Which of 14 crystals of space group P-3m1 has a bulk modulus of 355.36 GPa, within 7.00 GPa? The bulk modulus is calculated for one candidate at a time, with PET-OMAD-S in UPET.

Listed below, for each candidate, is the volume per atom as obtained in earlier calculations.

| candidate | volume per atom (Å³) |
|---|---|
| Ge6SeS5 | 19.427 |
| Lu2MgC2 | 14.700 |
| Cd3TeSe2 | 23.848 |
| CsRb2Cl3 | 30.902 |
| Y3Mg2In | 26.026 |
| Sc2AlNi3 | 14.031 |
| SrCd2Sb2 | 29.553 |
| La2SeO2 | 20.352 |
| CaCd2Sb2 | 27.828 |
| Ru3Si2 | 13.697 |
| BaCd2Sb2 | 31.416 |
| WMo3N4 | 9.865 |
| BaGa2Au3 | 21.707 |
| YGa2N3 | 11.021 |

For crystals of space group P-3m1, earlier results indicate that the bulk modulus mostly falls as the volume per atom rises. Candidates were therefore chosen on this basis.

The calculation for the first candidate, BaGa2Au3, yields 69.35 GPa. A crystal with a smaller volume per atom is required, as the last value is too low. YGa2N3, whose volume per atom is 11.021 Å³, yields 183.22 GPa. With the result too low, WMo3N4 is taken next, as its volume per atom of 9.865 Å³ is smaller. It gives 351.85 GPa. The target of 355.36 GPa is matched within the tolerance by this crystal, and the search was closed after three runs.